Which of these 14 crystals of space group C2 has a density of 4.85 g/cm³, within 0.30 g/cm³? Each candidate is calculated in turn, with PBEsol in the unnamed plane-wave code. The mean atomic mass of each candidate is already known:

| candidate | mean atomic mass (u) |
|---|---|
| Si2CO6 | 18.24 |
| ZrRuSi2Ge2 | 65.62 |
| NaCuH2O2 | 20.09 |
| AuPdSn6Bi2 | 143.36 |
| Mg2Cd2HgTe5 | 111.20 |
| Nb4As3P | 78.42 |
| RbCuH2O2 | 30.50 |
| In2Cu2SeS3 | 66.49 |
| Ga3InB2P6 | 44.29 |
| NbW2CN2 | 83.44 |
| Nb4P4SeS3 | 55.89 |
| Al3InAs2N2 | 46.70 |
| Ga2CuAgTe2Se2 | 90.50 |
| Zn2Cd3Sn3O8 | 59.51 |

In crystals of space group C2, the density is mostly higher where the mean atomic mass is higher. Earlier results show this, and we use it to choose.

Ga3InB2P6 is calculated first. It gives 4.21 g/cm³.

The value falls short. The choice moves to a higher mean atomic mass: Nb4P4SeS3, at 55.89 u. It gives 5.76 g/cm³.

By a linear estimate the target lies at a mean atomic mass near 49.08 u. Among those left, Al3InAs2N2 is closest (46.70 u). Its result: 4.67 g/cm³.

This is the crystal that was sought.